## Setting the mean nearest-neighbour distance of ZrNbN2 (P4/mmm) by strain along [110] under uniaxial stress

Which strain along [110] under uniaxial stress gives ZrNbN2 (P4/mmm) a mean nearest-neighbour distance of 2.2419 Å? A deviation of up to 0.0030 Å is accepted. The mean nearest-neighbour distance is calculated with PET-OMat-S in UPET. The choice of setting is limited to -3, -2, -1 and 0 %.

A first calculation at 0 % gives 2.2569 Å.

The value so far is too high. Since stretching a crystal usually moves its atoms apart, the next setting is −2 %. It gives 2.2186 Å.

The linear estimate from the last two runs is about −0.8 %. We take −1 %, the nearest available, and obtain 2.2413 Å.

This meets the target, 2.2419 Å, within the tolerance. The search took three runs.